### Which biaxial strain in the (001) plane gives WSi2 (I4/mmm) the c-axis product of resistivity and mean free path we want?

For WSi2 (I4/mmm), the aim is a c-axis product of resistivity and mean free path of 30.6 ×10⁻¹⁶ Ω m², within 0.4 ×10⁻¹⁶ Ω m². The question is what biaxial strain in the (001) plane gets there, and PBEsol calculations in the unnamed code answer it. Runs are possible at -2.25, -1.5, -0.75 and 0 %, and at no other settings.

Starting at 0 %, the calculation gives 38.9 ×10⁻¹⁶ Ω m². With the first run at a limit of the range and its value too high, the remaining candidates all lie on one side. Trying -0.75 % next gives 36.4 ×10⁻¹⁶ Ω m². A linear estimate puts the target at about -2.49 %. With -2.25 % as the closest available setting, the calculation returns 30.4 ×10⁻¹⁶ Ω m². That is within the tolerance, so the search ends after three runs.